A chosen pressure for Ba2O (antifluorite), reached by varying the volume per atom

The target for Ba2O (antifluorite) is a pressure of 4.6 GPa, within 0.2 GPa. The setting to find is the volume per atom, and PBE calculations in VASP are used for it. Calculations can be done at 25.005, 26.07, 26.602, 27.134 and 27.666 Å³ and at no other setting.

We start at 27.666 Å³ and get 0.0 GPa.
We are too low at the moment. Since a smaller volume means a higher pressure, 26.602 Å³ is the sensible next step. It comes out at 1.5 GPa.
The last two runs, joined by a straight line, point to about 24.40 Å³. So the next run is at 25.005 Å³, the nearest setting available, and it gives 4.5 GPa.
That is within the tolerance, so the search stops here.

All runs described above, in the order they were made:

| volume per atom (Å³) | pressure (GPa) |
|---|---|
| 27.666 | 0.0 |
| 26.602 | 1.5 |
| 25.005 | 4.5 |